Calculations with PBEsol in Quantum ESPRESSO 7.5 search 10 crystals of four elements for a formation energy of −0.8380 eV/atom, within 0.0900 eV/atom, one candidate at a time. Earlier calculations give the volume per atom of each candidate, as the table below lists.

```json
[
  {"candidate": "ScAlBi2O6", "structure": "P4/mmm", "volume per atom (Å³)": 11.797},
  {"candidate": "Cs2PdPt2S4", "structure": "C2/m", "volume per atom (Å³)": 26.073},
  {"candidate": "LaY2AlO6", "structure": "R3", "volume per atom (Å³)": 12.625},
  {"candidate": "NaZnHBr2", "structure": "Pmmm", "volume per atom (Å³)": 19.392},
  {"candidate": "Al2InSbAs2", "structure": "I-4m2", "volume per atom (Å³)": 26.590},
  {"candidate": "Ti4GeSnO12", "structure": "C2", "volume per atom (Å³)": 17.682},
  {"candidate": "K2Mg2SbP", "structure": "Imma", "volume per atom (Å³)": 27.915},
  {"candidate": "HfTiW2O8", "structure": "Pmmm", "volume per atom (Å³)": 11.293},
  {"candidate": "Y6ScGaN8", "structure": "C2/m", "volume per atom (Å³)": 13.338},
  {"candidate": "Sr2TiSnO6", "structure": "P4/mmm", "volume per atom (Å³)": 12.606}
]
```

Earlier results for crystals of four elements show that those with a larger volume per atom mostly have a higher formation energy, and this guides the choice of the next candidate. The search starts with LaY2AlO6, whose formation energy comes out at −3.4147 eV/atom. That is too low, so the next candidate has a larger volume per atom: K2Mg2SbP, at 27.915 Å³. It gives −0.6133 eV/atom. The linear estimate from the two latest results points to a volume per atom near 26.689 Å³. The closest remaining candidate is Al2InSbAs2, at 26.590 Å³, which yields −0.2310 eV/atom. Against expectation, Al2InSbAs2 lands further from the target. The volume per atom alone does not govern the result, so we keep searching. To bring the result down, the next candidate is Cs2PdPt2S4, whose volume per atom of 26.073 Å³ is smaller. It gives −0.7964 eV/atom. The search therefore ends with this crystal, after four runs.